The task is to find the biaxial strain in the (001) plane at which FeCoCuPd (Pmmm) has a strain normal to the plane of 3.28 %, give or take 0.30 %. We use PBEsol in VASP and try one setting after another. Only -3, -1.5, +1.5 and +3 % are available as settings for the runs, and any answer must be chosen from among them.

A first run at +1.5 % gives us −1.61 %. With a value that is too low, we can use what physics tells us to pick the next setting. In this case a crystal that is stretched in a plane usually gets thinner across it, which points toward −3 %, and that setting gives 3.09 %. This is close enough to 3.28 % to count as a match, so no further runs are needed. In total we made two runs.